### The biaxial strain in the (110) plane at which TiN (rock salt) reaches a target volume per atom

We determine the biaxial strain in the (110) plane for which the volume per atom of TiN (rock salt) equals 9.80 Å³ within 0.02 Å³, and we do so by running PET-MAD-S 1.6 calculations in UPET 0.3.1. Our runs are limited to the settings -1, 0, +1 and +2 %.

We start at 0 % and obtain 9.54 Å³. So far the result is too low. We know that stretching a crystal usually gives it more volume. This points to +1 %, which yields 9.67 Å³.

The last two runs suggest, by a straight line, that the target lies at about +2.0 %. We therefore run at +2 %, the closest available choice, and get 9.80 Å³. Since the value is within the tolerance, the search ends.

The following table summarises each run of this search in the order it takes place.

```
strain (%),volume per atom (Å³)
0,9.54
1,9.67
2,9.80
```